## Searching crystals of space group R3m for a wanted density

Using PBEsol in VASP 6.6.1, I compute the density of one candidate after another among 12 crystals of space group R3m until one is at 5.02 g/cm³ to within 0.10 g/cm³.

The mean atomic mass is already known for every candidate and is listed below.

```
candidate,mean atomic mass (u)
Cd2SnPb2Se5,115.3
MgSiGe,41.7
AgBiSe2,118.7
MgAlSbTe,75.2
InBSb2,92.3
Al5As2P2N,36.1
SrCaTi2O6,31.9
GaInCd3O6,56.2
AlGa6As7,69.3
Ga4AsP2N,53.7
Mg2ZnCd4Se7,79.7
Al2CuAg,56.3
```

Among crystals of space group R3m, a higher mean atomic mass has mostly gone with a higher density in earlier results, so I let that guide the choice.

Starting with InBSb2, I get a density of 5.99 g/cm³.

Too high. I moved to MgAlSbTe, whose mean atomic mass is lower (75.2 u), and got 3.99 g/cm³.

The linear estimate from the last two results is a mean atomic mass of about 84.0 u. The closest remaining candidate is Mg2ZnCd4Se7, at 79.7 u, which gives 4.95 g/cm³.

Good enough: this crystal meets the target, and it took three runs.